### GeSn5C4 (R3m): adjusting the pressure to reach a given lattice parameter c

The task is to find the pressure at which GeSn5C4 (R3m) has a lattice parameter c of 48.319 Å, to within 0.090 Å, using calculations with SevenNet-0 in SevenNet 0.13.0. The calculations in this exercise can only be run at the following settings: 0, 2.5, 5 and 10 GPa.

We begin with a run at 0 GPa, which gives 49.045 Å. Since the value is too high and pressure usually shortens the lattice parameters, there is no need to test settings on the other side. The next run, at 5 GPa, produces 48.055 Å. A linear estimate from the last two runs puts the target at roughly 3.7 GPa. The nearest setting available is 2.5 GPa, which gives 48.528 Å. No available setting meets the target of 48.319 Å. It lies between the results for the neighbouring settings 2.5 GPa and 5 GPa, yet both miss it by more than the tolerance allows. Of these, 2.5 GPa comes closest with 48.528 Å, while linear interpolation between them places the target at roughly 3.6 GPa.